**Selecting a crystal from point defects in crystals that contain tin by its maximum gap near the Fermi level**

Goal: one of 13 point defects in crystals that contain tin with a maximum gap near the Fermi level of 0.53 eV, within 0.07 eV. Candidates are calculated singly with r2SCAN in VASP. From earlier calculations I already have the distance to the site's neighbours for every candidate:

| candidate | crystal structure | defect | mean distance to neighbours (Å) |
|---|---|---|---|
| Si3Ge5Sn2 | Cm | Sb-doped, cell of 30 atoms | 2.6627 |
| Rb2SnCl6 | Fm-3m | Ga-doped, cell of 36 atoms | 2.3620 |
| Cu2ZnSnS4 | I-42m | Bi-doped, cell of 32 atoms | 2.6309 |
| SiGe3Sn2N8 | Pm | Bi-doped, cell of 28 atoms | 2.1482 |
| Cu2ZnSnSe4 | I-42m | Ag-doped, cell of 32 atoms | 2.5966 |
| ZnSnSb2 | I-42d | Al-doped, cell of 32 atoms | 2.6864 |
| GeSnSe3S | – | 25% Al, sheet | 2.5546 |
| Si5Ge6Sn | Pm | Sb-doped, cell of 24 atoms | 2.6086 |
| Sn3N4 | Fd-3m | Ce-doped, cell of 28 atoms | 2.3197 |
| Zn4GeSnO8 | F-43m | Sb-doped, cell of 28 atoms | 2.2414 |
| SnC7 | P-43m | Sb-doped, cell of 32 atoms | 1.9406 |
| SiGeSnN4 | Imma | Ga-doped, cell of 28 atoms | 2.0586 |
| HfNiSn | half-Heusler | Sb-doped, cell of 24 atoms | 2.6100 |

The choice follows what earlier results show for point defects in crystals that contain tin, namely that the maximum gap near the Fermi level tends to fall as the distance to the site's neighbours rises. My first run is for Bi-doped Cu2ZnSnS4, and the result is 0.35 eV. Too low, so I move to a smaller distance to the site's neighbours and pick Ag-doped Cu2ZnSnSe4 (2.5966 Å). The result is 0.31 eV. The rule of thumb fails for Ag-doped Cu2ZnSnSe4: its result is further from the target. So the distance to the site's neighbours does not settle it, and I keep searching. Since the value is below the target, a candidate with a smaller distance to the site's neighbours follows: GeSnSe3S with 25% Al, at 2.5546 Å. Result: 0.54 eV. The result lies within the tolerance, so this crystal is the one sought.